One candidate at a time, r2SCAN calculations in VASP 6.6.1 give the minimum direct gap of 11 crystals that contain fluorine, until one reaches 6.46 eV within 0.20 eV. The structures used here had first been relaxed with PBEsol. The candidates and their known mean atomic masses are as follows.

| candidate | structure | mean atomic mass (u) |
|---|---|---|
| Sr2SbF | P4/mmm | 79.0 |
| BaCdPF | P4/nmm | 74.9 |
| BaSnF6 | R-3 | 46.3 |
| LuTeF | R-3m | 107.2 |
| PbF2 | Pnma | 81.7 |
| SrPbF4 | P4/mmm | 61.8 |
| Rb2KScF6 | Fm-3m | 36.9 |
| MgF2 | P6_3/mmc | 20.8 |
| Rb4AsF | R-3m | 72.6 |
| SrCdF4 | P4/mmm | 46.0 |
| BaMnAsF | P4/nmm | 71.5 |

For crystals that contain fluorine, previous calculations show a trend: as the mean atomic mass rises, the minimum direct gap mostly falls. A higher mean atomic mass therefore suggests a smaller minimum direct gap. The calculation for BaMnAsF, the first candidate, gives 1.17 eV. The last value is too low. A lower mean atomic mass points to MgF2, at 20.8 u, which gives 6.54 eV. This crystal is therefore the one sought, and the search ends after two runs.